It was to be determined which of 12 crystals of space group Cmmm has an effective hole mass of 0.627 mₑ within 0.050 mₑ. Candidates were calculated one after the other using GPAW at the PBE level. All structures had been relaxed previously, using PBEsol.

For each candidate, the band gap was determined in earlier calculations. These values are listed in the following table.

| candidate | band gap (eV) |
|---|---|
| ScTaO4 | 2.62 |
| Rb2Sn2BrCl5 | 0.66 |
| TlSbI4 | 0.51 |
| TlBiI4 | 0.81 |
| BaTi3Pb2O9 | 1.67 |
| BaCa2Ti3O9 | 1.87 |
| Si3CO8 | 2.11 |
| Cs2Pb2I3Br3 | 1.32 |
| NbBiO4 | 1.34 |
| La2YAl3O9 | 3.30 |
| Mg5ZnSe6 | 0.70 |
| TlAsI4 | 0.31 |

The selection is guided by earlier results for crystals of space group Cmmm, in which a larger band gap mostly went with a larger effective hole mass. The search was started with Rb2Sn2BrCl5. Its effective hole mass was found to be 0.079 mₑ. The value falls short of the target. Accordingly, NbBiO4, whose band gap is larger at 1.34 eV, was calculated next and yielded 0.360 mₑ. A result below the target was obtained, so BaTi3Pb2O9 was selected, having a larger band gap of 1.67 eV. The calculation gave 0.626 mₑ. The target of 0.627 mₑ is thus met within the tolerance, and the search is concluded after three runs.